This search concerns Ta2O5 (Pbam). We want its lattice parameter b to come to 11.8099 Å, within 0.0200 Å, by choosing the share of Ta replaced by Nb. Each setting is calculated with LDA in the unnamed plane-wave code. The calculations can be done only at 0, 25, 50, 75 and 100 %.

We start at 100 %. The result is 11.8865 Å.

The first run used the setting at one end of the range, and its result was too high. Only settings on one side of it are left. The next run uses 50 %. It gives 11.8460 Å.

A straight line through the last two runs reaches the target at about 5 %. The nearest available setting is 0 %. It gives 11.7379 Å.

The last two runs give a linear estimate of about 33 %. The nearest available setting is 25 %. There we get 11.7607 Å.

The target, 11.8099 Å, falls between the results for 25 % and 50 %. No setting lies between these two. Neither result is close enough. The best available is 50 %, which gives 11.8460 Å. Linear interpolation puts the target at about 39 %.